Tuning the uniaxial stress of TiAl4Ag2Mo (P4/mmm) through the strain along [100] under uniaxial stress

Using VASP 6.6.1 and PBEsol, we look for the strain along [100] under uniaxial stress at which the calculated uniaxial stress of TiAl4Ag2Mo (P4/mmm) equals 1.227 GPa, allowing a deviation of 0.100 GPa. The set of possible settings is fixed: runs can be made at -1, -0.5, +0.5 and +1 %, but not at any other value.

A first run at -1 % gives a value of -1.234 GPa. Since the value is too low and more stretching needs more tensile stress, there is no need to test settings on the other side. The next run, at -0.5 %, produces -0.588 GPa.

The linear estimate based on the last two runs is about +0.90 %. Since +1 % is the nearest setting we have, we run there and find 1.222 GPa. This meets the target of 1.227 GPa within the tolerance, and the search is complete.

The table below lists every run described above, in the order in which it was carried out.

\begin{tabular}{lr}
\hline
strain (\%) & uniaxial stress (GPa) \\
\hline
-1 & -1.234 \\
-0.5 & -0.588 \\
1 & 1.222 \\
\hline
\end{tabular}